### Tuning the shortest interatomic distance of K2S (antifluorite) by isotropic strain

The target is a shortest interatomic distance of 3.200 Å for K2S (antifluorite), with a tolerance of 0.006 Å. The setting varied is isotropic strain, and each point is calculated with PBE in the unnamed code. Only -2, -1.5, -1, -0.5, 0, +1, +1.5, +2, +2.5 and +3 % can be used as settings for the runs.

A first calculation at -2 % returns 3.166 Å.
The value so far is too low. Since stretching the lattice lengthens the bonds, the next run uses -1.5 %, which gives 3.183 Å.
A straight line through the two latest results crosses the target at roughly -1.00 %. With -1 % as the nearest available setting, the run gives 3.199 Å.
The tolerance is met, and the search concludes.